I looked for the biaxial strain in the (001) plane at which the band gap of RuAs2 (Pnnm) hits 0.756 eV (tolerance 0.004 eV), using LAK in VASP 6.6.1. All structures had been relaxed with PBEsol before these runs. Runs are only available at -1, 0, +1 and +2 %.

At 0 % the result is 0.702 eV. That falls short, and the direction isn't clear from one run. At -1 % I get 0.666 eV. Wrong direction, so next is +2 % on the other side: 0.756 eV. That meets the target of 0.756 eV within the tolerance, so no further runs are needed.